At which share of In replaced by Al does the mean nearest-neighbour distance of GaIn3As2N2 (Cmm2) reach 2.2386 Å, within 0.0060 Å? Answered by PBE calculations in Quantum ESPRESSO 7.5. Settings other than 0, 33.3, 66.7 and 100 % cannot be run.

The first setting, 33.3 %, gives 2.1821 Å. Too low, and the direction is not yet known, so a second run at 66.7 %: 2.1246 Å.

A straight line through the last two runs reaches the target near 0 %. The nearest available setting is 0 %, which gives 2.2361 Å. This lies within tolerance. No further runs are needed.